Searching crystals that contain zirconium for a target Young's modulus

Among 9 crystals that contain zirconium, the one with a Young's modulus of 155.6 GPa, within 10.0 GPa, is sought. The Young's modulus is calculated for one candidate at a time, with MACE-MPA-0 in MACE. Values of volume per atom from earlier calculations are available for all candidates. They are shown here.

```
candidate,structure,volume per atom (Å³)
Zr2Ta5C7,C2/m,11.63
ZrNb2WN4,P3m1,11.05
ZrHf2NbO8,C222,14.20
Zr3TaC4,Pm-3m,12.59
ZrHfGe2O8,C222,12.79
ZrMn4Al8,I4/mmm,14.50
ZrTiN2O,Cc,11.95
Zr4Ti3VSi8,Pm,16.12
ZrSi4Ge2SnO16,Cm,9.58
```

The choice is guided by earlier results for crystals that contain zirconium. In these, a larger volume per atom mostly went with a lower Young's modulus. For ZrHf2NbO8, taken first, a Young's modulus of 117.8 GPa is found. The result is too low. A smaller volume per atom is therefore sought. ZrHfGe2O8 is chosen (12.79 Å³), and it gives 156.9 GPa. The target of 155.6 GPa is met by this crystal. The search stops here.